Looking through single layers that contain sulfur for the right electron affinity

In this example we search 17 single layers that contain sulfur for one with an electron affinity of 4.79 eV, within 0.07 eV. Each candidate's electron affinity is calculated in turn with LDA in GPAW. These calculations start from crystal structures that had been relaxed with another method, namely PBE+D3(BJ). Before we begin, it helps to look at the band gap of each candidate, known from earlier calculations.

```
candidate   band gap (eV)
W3MoS8                1.8
Sb4Se3S3              0.5
Bi2S3                 1.0
Bi4Se5S               0.8
SiS2                  3.1
CaBiS2F               0.6
Sb2S3                 0.6
HfTiS4                0.2
Hf2TiS6               0.4
Hf4Se3S5              0.7
ZrHfSe3S              0.4
HfSn2S6               0.8
ZrHf3Se4S4            0.5
PtS2                  1.7
HfS3                  0.9
HfSnS4                0.2
Hf3Se2S4              0.6
```

In earlier results for single layers that contain sulfur, the band gap and the electron affinity mostly move in opposite directions, with a larger band gap going with a smaller electron affinity. This tells us which candidate to pick. We begin with Bi4Se5S, which gives an electron affinity of 5.34 eV. We are above the target, so we go to PtS2, whose band gap is larger at 1.7 eV. This gives 4.82 eV. This is close enough, so this crystal is our answer after two runs.